Screening crystals that contain rhodium for a chosen density

Which of 14 crystals that contain rhodium has a density of 13.5 g/cm³, within 0.3 g/cm³? The density is calculated with PET-MAD-S 1.6 in UPET 0.3.1, one candidate at a time.

Known values of mean atomic mass for the candidates:

```
candidate    structure  mean atomic mass (u)
SrRh2Ge2        I4/mmm                 87.74
Al4Rh3Ru         Im-3m                 64.72
RhRu            P4/mmm                101.99
HfRh3       Cu3Au type                121.81
Rh9Mo            P-6m2                102.21
Rh7Sn            Fm-3m                104.89
TiAl2Rh          P-6m2                 51.19
Li2Ga4PtRh        R-3m                 73.85
RhO2            rutile                 44.97
AlRh7            Fm-3m                 93.42
Al5Rh           I4/mcm                 39.64
Rb2LiRhBr6       P-3m1                 76.02
Cu3Rh       Cu3Au type                 73.39
TiTaAlRh          P4mm                 89.68
```

Earlier results for crystals that contain rhodium show that those with a higher mean atomic mass mostly have a higher density. This guides the choice. For Al4Rh3Ru, the first candidate, the density is 8.1 g/cm³. The value is too low, so Rh7Sn is tried next for its higher mean atomic mass of 104.89 u. It gives 12.2 g/cm³. A linear estimate from the last two results points to a mean atomic mass of about 117.63 u. The nearest remaining candidate is HfRh3, at 121.81 u, which gives 13.5 g/cm³. The search therefore ends here with the crystal sought.